The search looks for the strain along [11-20] under uniaxial stress that brings the volume per atom of WSiC2 (P3m1) to 11.42 Å³ within 0.01 Å³, using LDA calculations in SIESTA 5.4.2. The available settings are -0.5, 0, +0.5 and +1 %. Runs at other settings are not possible.

Run 1 at 0 %: 11.36 Å³. The current value is too low. Since stretching a crystal usually gives it more volume, the next run uses +0.5 %, which gives 11.39 Å³. The last two runs give a linear estimate of about +1.00 %, so the next run is at +1 %, the nearest available setting. It gives 11.42 Å³. This meets the target 11.42 Å³ within the tolerance. The search ends here, after three runs.